Using vdW-DF in SIESTA 5.4.2, we go through 12 crystals that contain titanium one by one, looking for a density of states near the Fermi level of 0.16 states/eV per atom within 0.04 states/eV per atom. We took structures that had already been relaxed with PBE.

The mean atomic mass of each candidate is known beforehand and is shown below.

```
candidate	mean atomic mass (u)
TiTaSiC (R3m)	67.2
ZrHf2Ti2N5 (I4/mmm)	61.4
Ti2CN (R-3m)	30.4
YScTi2O6 (P3m1)	32.6
TiWO5 (Amm2)	44.5
HfTiC (R3m)	79.5
TiRuC (P-62m)	53.6
TiCuAs (P6_3/mmc)	62.1
Ti4CuPd (P4/mmm)	60.2
TiCuSb (P6_3/mmc)	77.7
TiWC (R3m)	81.2
TiPdSi2 (Pmn2_1)	52.6
```

Past results for crystals that contain titanium point the way: a higher mean atomic mass has mostly come with a higher density of states near the Fermi level, and the choice follows from that.

Our first calculation is for TiCuAs and gives 0.49 states/eV per atom.

The value lies above the target, and TiPdSi2, whose mean atomic mass of 52.6 u is lower, is tried next. The result is 0.43 states/eV per atom.

The result is too high, so the next mean atomic mass should be lower. TiWO5 has 44.5 u. It gives 0.08 states/eV per atom.

The search stops here without a match. Going by the results so far and the rule that guided the search, the crystal we are after should have a mean atomic mass between 44.5 u and 52.6 u, but none of the candidates not yet tried falls in that range. The closest result came from TiWO5, at 0.08 states/eV per atom. This took three runs in total.